Target: a formation energy of -0.364 eV/atom, within 0.050 eV/atom. Candidates: 10 crystals that contain iodine. Method: WC in SIESTA, one candidate per run.

Earlier calculations provide the following values of volume per atom.

| candidate | structure | volume per atom (Å³) |
|---|---|---|
| Cs2IBr | Heusler | 41.733 |
| Cu3AgI4 | P-43m | 28.009 |
| Li2I3 | R-3c | 29.174 |
| Cs2LiInI6 | P4/mmm | 40.020 |
| RbSnI3 | cubic perovskite | 47.397 |
| Rb2NaSbI6 | P4/mmm | 43.542 |
| Au2IO3 | R-3m | 16.960 |
| CuAg3I4 | P-43m | 31.607 |
| SbTe2I | Pmma | 35.074 |
| Rb2AuSbI6 | P4/mmm | 40.616 |

For crystals that contain iodine, volume per atom and formation energy mostly move in opposite directions in earlier results. A larger volume per atom therefore suggests a lower formation energy.

For Cs2IBr, the first candidate, the formation energy is -2.024 eV/atom. Below the target, the search moves to a smaller volume per atom and takes Au2IO3 (16.960 Å³). This gives 0.049 eV/atom. Since the value is too high, we try Cu3AgI4. Its volume per atom of 28.009 Å³ is larger. The result is -0.290 eV/atom. A straight line gives about 30.421 Å³ for the volume per atom. Among the remaining crystals, CuAg3I4 (31.607 Å³) is nearest. The result is -0.338 eV/atom. The result is close enough to -0.364 eV/atom, so this is the crystal looked for.